**Data on crystals that contain bromine: selection by elastic constant C12**

A crystal with an elastic constant C12 of 12 GPa, to within 1 GPa, is to be found among 8 crystals that contain bromine. Each candidate is calculated in turn with PBE+D3(BJ) in CP2K 2026.2. The mean nearest-neighbour distance of each candidate, known from earlier calculations, is listed in the following table.

| candidate | mean nearest-neighbour distance (Å) |
|---|---|
| BaBiS2Br (I4mm) | 2.949 |
| RbGeIBr2 (P4/mmm) | 3.006 |
| BaBiSe2Br (I4mm) | 3.058 |
| RbSnIBr2 (P4/mmm) | 3.174 |
| Rb4PBr (P-6m2) | 3.405 |
| AgBr (zinc blende) | 2.695 |
| CsPbBr3 (cubic perovskite) | 3.212 |
| RbSrIBr2 (P4/mmm) | 3.246 |

Among crystals that contain bromine, a larger mean nearest-neighbour distance has mostly been found together with a lower elastic constant C12 in earlier results, and the selection was guided accordingly.

For the first candidate, RbSrIBr2, a value of 5 GPa is found.

With the result too low, RbSnIBr2 is taken next, as its mean nearest-neighbour distance of 3.174 Å is smaller. It gives 7 GPa.

A straight line through the last two results puts the target at a mean nearest-neighbour distance of about 2.994 Å. Of the remaining candidates, RbGeIBr2 comes closest (3.006 Å), and it gives 12 GPa.

The target 12 GPa is thereby met, so this crystal was taken as the one looked for.